The aim is to find, among 11 crystals of space group P3m1, one with a Fermi velocity of 2.8 ×10⁵ m/s, within 0.1 ×10⁵ m/s. Candidates are calculated one at a time with r2SCAN in VASP. Relaxation of the structures had been done with PBE in advance.

The table lists the mean atomic mass of each candidate, which is already known.

```
candidate  mean atomic mass (u)
InAuSe2                     117
FeNi2Pt                      92
Co2NiIr                      92
GeSn2C                       81
NbVN2                        43
Nb2CN                        53
InCoCu                       79
ZnInNiAs                     78
NiCuRu                       74
TiMoN2                       43
TaNbW                       153
```

In earlier results for crystals of space group P3m1, crystals with a higher mean atomic mass mostly show a higher Fermi velocity, and the candidates are chosen accordingly.

The first candidate is Nb2CN, with a Fermi velocity of 3.5 ×10⁵ m/s. NbVN2 follows, as its mean atomic mass of 43 u is lower and the last result was too high. The result is 2.8 ×10⁵ m/s. Here the result falls within the tolerance, identifying this crystal as the one looked for.